Using PET-MAD-S 1.6 in UPET 0.3.1, candidates from 15 crystals that contain nitrogen are calculated one after the other until one has a density within 0.30 g/cm³ of 5.85 g/cm³.

Already available for every candidate is the mean atomic mass, listed here.

```
candidate	mean atomic mass (u)
In6PN5 (P3m1)	66
ZnGeN2 (Pna2_1)	42
ScIn5N6 (Cm)	59
Hf2NbVN4 (P-1)	70
AlIn3AsN3 (R3m)	61
HfGe2N4 (P2_1/m)	54
InB3N4 (P-43m)	25
ZrCdN2 (R-3m)	58
HfWN2 (Pmm2)	98
GaIn2N3 (Imm2)	57
ZrHf3N2 (Amm2)	109
B3AsN2 (I-4m2)	23
Sc3AlN4 (Pm-3m)	27
YScN2 (Cm)	40
WMo2N3 (P6_3/mmc)	70
```

For crystals that contain nitrogen, past results show a higher mean atomic mass usually together with a higher density. Candidates are picked accordingly.

1. For HfGe2N4, the first candidate, the calculated density is 6.61 g/cm³.
2. With the value too high, ZnGeN2 comes next for its lower mean atomic mass of 42 u, and it gives 6.07 g/cm³.

Close enough to 5.85 g/cm³. This crystal is the one, found after two runs.